At which share of Na replaced by K does the transverse speed of sound of NaBr (rock salt) reach 1.82 km/s, within 0.01 km/s? We answer this with PBEsol calculations in VASP 6.6.1. The available settings are 0, 25, 50, 75 and 100 %. Runs at any other setting are not possible.

We begin with 75 % and obtain 1.74 km/s. Too low. With only one point, the direction is unclear. A run at 25 % gives 1.84 km/s. The runs at 25 % and 75 % bracket the target. The next run is at 50 %, in between. The result is 1.78 km/s. So none of the available settings works. The results for the neighbours 25 % and 50 % enclose 1.82 km/s, yet both lie outside the tolerance. The nearer one is 25 %, with 1.84 km/s. A straight line through both results reaches 1.82 km/s near 33 %.

The following table collects the runs described above. The first run made is at the top.

```
share replaced (%)  transverse speed of sound (km/s)
75                                              1.74
25                                              1.84
50                                              1.78
```